For Ca2Pd2Ge (Fdd2), the task is to tune the biaxial strain in the (100) plane until the volume per atom is 21.21 Å³, within 0.02 Å³. Each setting is calculated with PBEsol in GPAW. Only the settings -0.5, 0, +0.5 and +1 % are available for runs.

The search begins at 0 %, with a result of 21.01 Å³.
Our current value was too low. Physics helps here: stretching a crystal usually gives it more volume. That fixes the side of the next setting, +1 %, and the run there gave 21.22 Å³.
This result is inside the tolerance, so the search is complete.